GPAW 26.7.0 calculations with HSE06@PBE guide the search. The target is a minimum direct gap of 0.55 eV for GeSnSe2 (Cmc2_1), within 0.01 eV. We vary the biaxial strain in the (100) plane. The crystal structures come from an earlier relaxation with rev-vdW-DF2. We restrict the search to the settings we can compute, which are 0, +0.8, +1.6 and +2.4 %.

The search starts at 0 %, with a result of 0.38 eV. With the first run placed at the extreme end of the range and its result too low, the search could only move in one direction. +1.6 % was therefore tried next, giving 0.49 eV. We draw a straight line through the last two results. It hits the target near +2.47 %. We run at +2.4 %, the closest setting, and get 0.55 eV. This lies within the tolerance of the target, so the search ends.